We want to find, among 9 films that contain arsenic, a crystal with an ionisation energy of 5.10 eV, allowing 0.02 eV either way. The ionisation energy is calculated one candidate after another with HSE06@PBE in GPAW 26.7.0. We start from structures that had already been relaxed with LDA. We start from what earlier calculations have already established, namely the band gap of each candidate, given in the table that follows.

```
candidate             crystal structure                    film  band gap (eV)
LiAsO3(11-20)                       R-3                   9.6 Å          4.781
GaAs(10-10)                    wurtzite                   3.4 Å          2.527
AlGa2In2As5(010)                     Cm                   6.1 Å          0.848
AlIn2As2P(010)                       Cm                   8.2 Å          1.933
GaBSbAs(11-20)                      R3m                   7.6 Å          1.145
Ga2InAs3(100)                      Imm2                   8.1 Å          1.628
Al2In2As3P(010)                      Cm                   8.2 Å          1.857
Ga3As2N(10-10)                        –  10 Å, N at the surface          0.606
Al2Ga2In2As5N(11-20)                  –   8 Å, N at the surface          1.551
```

To guide the choice, we use what earlier results for films that contain arsenic show, namely that a larger band gap usually comes with a higher ionisation energy.

First we calculate LiAsO3(11-20) and obtain an ionisation energy of 8.82 eV.

Since the result is too high, we choose Ga3As2N(10-10), whose band gap of 0.606 eV is smaller. The calculation gives 5.10 eV.

With this result the search ends, since the crystal matches the target of 5.10 eV.